The task was to determine at which biaxial strain in the (001) plane LiPtSi (half-Heusler) has a minimum optical phonon frequency of 258.6 cm⁻¹ to within 0.8 cm⁻¹. I answered it with AM05 runs in SIESTA. My runs are restricted to a fixed set of settings, namely 0, +1, +2 and +3 %.

The first run, at 0 %, gave 263.8 cm⁻¹. Because the first result was too high at the extreme setting, only one side of the range is left to search. I took +2 % next and obtained 253.8 cm⁻¹. From a straight line through the last two runs I expected the target near +1.0 %. The run at +1 %, the nearest setting, gave 258.6 cm⁻¹. The result lies within the tolerance of the target, so no further runs are needed.